This search identifies, among 11 crystals of space group R-3m, a crystal whose maximum zone-centre phonon frequency without LO shift equals 175 cm⁻¹ within 20 cm⁻¹, calculating one candidate at a time (MACE-MPA-0, MACE).

Previously calculated mean nearest-neighbour distances of the candidates are given below.

| candidate | mean nearest-neighbour distance (Å) |
|---|---|
| Mg2ZnCdSe4 | 2.75 |
| Zr3Hf4N7 | 2.26 |
| Hf2BC | 2.35 |
| ZnPb3Se4 | 2.97 |
| CsLi6BiO6 | 2.11 |
| CuRu | 2.64 |
| LaCeH6 | 2.34 |
| NiPdSi4 | 2.40 |
| Ti2Co3Ag | 2.55 |
| Sc3Zn2InO8 | 2.08 |
| Y3In2N5 | 2.41 |

For crystals of space group R-3m, earlier results link a larger mean nearest-neighbour distance mostly to a lower maximum zone-centre phonon frequency without LO shift. This guides the selection.

1. We start with LaCeH6, whose maximum zone-centre phonon frequency without LO shift comes out as 1059 cm⁻¹.
2. Too high. A larger mean nearest-neighbour distance is needed, so ZnPb3Se4 (mean nearest-neighbour distance 2.97 Å) is calculated, giving 166 cm⁻¹.

This crystal fulfils the requirement, and the search is complete after two runs.